**Finding the biaxial strain in the (100) plane that gives ZrHf2TiO8 (I-4) the wanted density**

We want to find the biaxial strain in the (100) plane that brings the density of ZrHf2TiO8 (I-4) to 7.747 g/cm³, within 0.030 g/cm³. The density is calculated with PBEsol, using the unnamed code. Only the settings -2.4, -1.2, 0, +1.2 and +2.4 % can be used for the calculations.

We start at −2.4 %, which gives 8.249 g/cm³. The value so far is too high. Since stretching a crystal usually lowers its density, the next run moves to −1.2 %, which gives 8.110 g/cm³. The straight line through the last two points crosses the target at about +1.9 %. Running at +2.4 %, the closest available setting, gives 7.749 g/cm³. That is within the accepted range of the target, so the search finishes here.